At which biaxial strain in the (0001) plane does the minimum optical phonon frequency of Be3CS (P3m1) come to 135.5 cm⁻¹, within 0.4 cm⁻¹? We answer this with calculations using PBE+D3(BJ) in VASP. Calculations were possible only at -3.6, -2.4, -1.2 and 0 %.

We start at 0 %, which gives 132.2 cm⁻¹.

Because the starting setting was already at the edge of the range, a result that is too low leaves the search with only one direction to move in. Trying -1.2 % next gives 135.5 cm⁻¹.

The result is within the tolerance, so the search is complete after two runs in total.